Search over biaxial strain in the (0001) plane for YAlO3 (R32). Goal: density 4.721 g/cm³ ± 0.010 g/cm³. Each run uses MACE-MPA-0 in MACE 0.3.16. The available settings are limited to -2, -1, 0, +1 and +2 %.

First run, at -1 %: 4.692 g/cm³. Current result: too low. Because stretching a crystal usually lowers its density, the search moves to -2 %. Result: 4.743 g/cm³. The search stops with no accepted setting. The results for -2 % and -1 %, which are neighbouring settings, enclose the target of 4.721 g/cm³, but both miss the tolerance. -2 % gives the nearest value, 4.743 g/cm³. A linear estimate places the target near -1.6 %.